### The band gap of crystals that contain gallium and the selection of a candidate

To find which of 9 crystals that contain gallium reaches a band gap of 1.3 eV within 0.1 eV, the candidates are calculated one by one with SCAN in GPAW 26.7.0. Prior to the calculations reported here, each structure was relaxed with PBE. Already known for all candidates, the mean atomic mass is collected in the table below.

\begin{tabular}{lr}
\hline
candidate & mean atomic mass (u) \\
\hline
GaSb (Immm) & 95.7 \\
Ga2Tl2Te3Se (Cmcm) & 126.2 \\
GaIn3Br3 (Pm-3m) & 93.4 \\
AlGaInN3 (Cm) & 42.3 \\
AlGa2As2P (Imm2) & 57.9 \\
Ga2InBiAs2 (P3m1) & 102.2 \\
AlGa2P3 (Imm2) & 43.2 \\
Ga4In4As5P3 (P3m1) & 75.4 \\
GaP (zinc blende) & 50.3 \\
\hline
\end{tabular}

Within crystals that contain gallium, earlier results show that the band gap is mostly smaller where the mean atomic mass is higher. This tendency guides the selection. The first candidate is GaIn3Br3, with a band gap of 0.0 eV. Next comes GaP, chosen for its lower mean atomic mass of 50.3 u because the last result was too low, and it yields 1.9 eV. According to a linear estimate from the last two results, the target lies at a mean atomic mass of about 63.9 u. Among those left, AlGa2As2P is nearest (57.9 u) and gives 1.3 eV. Here the tolerance is met, and this crystal is the one that was looked for.